We want to find the biaxial strain in the (0001) plane that brings the mean nearest-neighbour distance of AlInBi2 (R3m) to 2.812 Å, with a tolerance of 0.001 Å, using PBEsol calculations in SIESTA. The setting cannot be varied freely here, because results can be obtained at -0.8, 0, +0.8 and +1.6 % and at no other values.

Our first run is made at 0 %, and it gives 2.805 Å.

At this stage the value is too low. It is known that stretching a crystal usually moves its atoms apart, and so the setting +0.8 % should bring the value closer to the target. The run gives 2.812 Å. The result is within the tolerance of the target, so we stop here, having made two runs.